**Selecting from crystals that contain zinc by effective hole mass**

Using GLLB-SC in GPAW 26.7.0, we calculate the effective hole mass of 10 crystals that contain zinc one at a time until we find one that reaches 0.47 mₑ within 0.03 mₑ. All crystal structures had first been relaxed with PBE, and the calculations were then carried out on those structures.

Earlier calculations provide the minimum direct gap for each of the candidates, and we collect these values in the table that follows.

```
candidate,minimum direct gap (eV)
ZnS (wurtzite),3.6
ZnBeS2 (P3m1),4.9
MgZn2CdTe4 (Pm),1.7
Zn2TeS (P-4m2),1.7
ZnCdHgTe3 (Imm2),0.5
MgZnCd2S4 (I-4),3.3
MgZn5O6 (P3m1),2.6
ZnGeH6 (Imma),2.4
MgZnO2 (R-3m),4.9
MgZn2Cd3S6 (P3m1),2.8
```

Since earlier results for crystals that contain zinc mostly pair a larger minimum direct gap with a larger effective hole mass, we can use the minimum direct gap to steer the search among these candidates. For the first candidate, MgZn2Cd3S6, the effective hole mass comes to 0.55 mₑ. As the last result is too high, we pick ZnGeH6, whose minimum direct gap of 2.4 eV is smaller, and find 0.46 mₑ. With this result inside the tolerance, we have found the crystal we were looking for.